# Screening of crystals that contain indium for a target band gap

The question was which of 11 crystals that contain indium would reach a band gap of 1.304 eV, to within 0.200 eV. To answer it, the band gap was calculated for one candidate after another with HSEsol, using VASP 6.6.1. Before these calculations, all structures had been relaxed with PBEsol.

The mean atomic mass of each candidate was already known and is listed in the following table.

```
candidate,structure,mean atomic mass (u)
GaInP2,P-4m2,62
GaInSb2,Pm,107
GaInSb2,P3m1,107
Ga2In2AsP3,Pmm2,67
Al3InP4,P-43m,40
AlInO3,R32,38
ScAl4Ga2InO12,P1,30
In4BiP3,I-42m,95
ScAl2InO6,Cm,31
ScInN2,R3m,47
InAs,P4/mmm,95
```

Earlier results showed a trend for crystals that contain indium: those with a higher mean atomic mass mostly had a smaller band gap. This guided which candidate was tried.

First, GaInSb2 (Pm) was calculated, giving a band gap of 0.347 eV.

Since the result was below the target, I moved to a lower mean atomic mass and took In4BiP3 (95 u). This gave 0.412 eV.

To bring the value up, a candidate with a lower mean atomic mass was needed. The choice was Ga2In2AsP3, at 67 u, and its result was 1.383 eV.

This crystal was therefore the one sought, found after three runs.